For C (diamond), the mean nearest-neighbour distance should reach 1.5474 Å, within 0.0006 Å. The task is to find the strain along [001] under uniaxial stress at which this happens. Each run is a PBE calculation in VASP. The set of possible settings is -3, -2, -1 and 0 %, and no others can be run.

A first run is made at -3 %. It gives 1.5356 Å. So far the result is too low. Since stretching a crystal usually moves its atoms apart, the next setting should be -2 %. The run with -2 % gives 1.5393 Å. A straight line through the last two runs reaches the target at about +0.2 %. The nearest available setting is 0 %. It gives 1.5471 Å. The target of 1.5474 Å is met within the tolerance. The search took three runs.